For NbMoS4 (P-6m2) I look for the strain along [1-100] under uniaxial stress at which the volume per atom comes to 17.869 Å³, within 0.010 Å³, using PBE+D3(BJ) calculations in VASP 6.6.1. Runs are possible at -1, -0.5, 0, +0.5 and +1 %, and at no other settings.

My first calculation is at +0.5 %. It gives 17.980 Å³.

I have a value that is too high. Because stretching a crystal usually gives it more volume, the next setting to try is 0 %, and it yields 17.926 Å³.

A linear estimate based on the last two runs points to about -0.53 %. At -0.5 %, the nearest available setting, the result is 17.866 Å³.

That is within the tolerance, so I stop here.